**Which strain along [010] under uniaxial stress gives Ge2Sb2Te5 (Cm) the transverse strain we want?**

Calculations with PBEsol, run in GPAW 26.7.0, are used here to find the strain along [010] under uniaxial stress that brings the transverse strain of Ge2Sb2Te5 (Cm) to -0.044 % within 0.010 %. The search is confined to -2.4, -1.2, +1.2 and +2.4 %, as these are the only settings at which runs can be made.

A first calculation is made at -1.2 %. It returns 0.064 %.

It is well established that a crystal that is stretched in one direction usually shrinks across it. Given that the current value is too high, +2.4 % is the natural next choice, and it yields -0.088 %.

Drawing a straight line through the last two results points to roughly +1.4 %. The closest setting on offer, +1.2 %, yields -0.042 %.

This lands close enough to the target of -0.044 %, and the search stops there.